## Searching crystals that contain hafnium for a given effective electron mass

Question: which of 10 crystals that contain hafnium has an effective electron mass of 0.56 mₑ, within 0.01 mₑ? Effective electron mass was calculated one candidate at a time with TASK in GPAW 26.7.0. Geometries come from an earlier relaxation with r2SCAN.

The minimum direct gap of each candidate is known from earlier calculations:

```json
[
  {"candidate": "Zr3HfS8", "structure": "P-43m", "minimum direct gap (eV)": 1.9},
  {"candidate": "HfTiPt2S8", "structure": "C2/m", "minimum direct gap (eV)": 1.1},
  {"candidate": "MgHfCdGeO6", "structure": "R3", "minimum direct gap (eV)": 4.7},
  {"candidate": "HfSiO4", "structure": "F-43m", "minimum direct gap (eV)": 7.6},
  {"candidate": "Zr3HfSe8", "structure": "P-43m", "minimum direct gap (eV)": 1.4},
  {"candidate": "SrCaHf2O6", "structure": "Imm2", "minimum direct gap (eV)": 5.6},
  {"candidate": "Zr3HfO8", "structure": "P-42m", "minimum direct gap (eV)": 5.4},
  {"candidate": "HfRuTe", "structure": "half-Heusler", "minimum direct gap (eV)": 0.9},
  {"candidate": "HfZnN2", "structure": "R-3m", "minimum direct gap (eV)": 3.5},
  {"candidate": "HfGeO4", "structure": "Cmmm", "minimum direct gap (eV)": 3.0}
]
```

In crystals that contain hafnium, the minimum direct gap and effective electron mass have mostly moved together in earlier results: a larger minimum direct gap, a larger effective electron mass. That is used to pick the next candidate. I started with Zr3HfO8. Result: 0.91 mₑ. Above target, so the next candidate has a smaller minimum direct gap: Zr3HfSe8 at 1.4 eV. It gives 0.56 mₑ. This crystal meets the target within the tolerance. Total: two runs.